Target: a work function of 3.76 eV for TiC (rock salt), within 0.01 eV. Setting varied: thickness of a film with (110) faces. Method: PBE in VASP 6.6.1. The data set covers 6.1, 9.2, 12.3 and 15.3 Å and no other settings.

Run 1 is at 15.3 Å. The result is 3.93 eV.

The first result, from an end setting, was too high. Settings on one side are all that is left. We try 12.3 Å next. The result is 3.91 eV.

The last step helped, but not enough. Next is 6.1 Å. It gives 3.66 eV.

The target lies between the results at 6.1 Å and 12.3 Å. So the next run is at 9.2 Å, between them. It gives 3.76 eV.

The target is met within the tolerance. The search ends after four runs.

Each run described above appears in the table below, in order.

| thickness (Å) | work function (eV) |
|---|---|
| 15.3 | 3.93 |
| 12.3 | 3.91 |
| 6.1 | 3.66 |
| 9.2 | 3.76 |